# Which strain along [1-100] under uniaxial stress gives Ru (hcp) the wanted volume per atom

To find the strain along [1-100] under uniaxial stress at which the volume per atom of Ru (hcp) is 13.821 Å³, within 0.010 Å³, I ran a series of calculations with rev-vdW-DF2 in CP2K 2026.2. Runs are possible only at 0, +1.2, +2.4 and +3.6 %, so that is the set of settings to choose from.

To begin with I tried +1.2 %, which gave 13.727 Å³. Since the value was too low and stretching a crystal usually gives it more volume, the sensible next step was +2.4 %. It gave 13.819 Å³. Since this lies within the tolerance, the search was complete after two runs.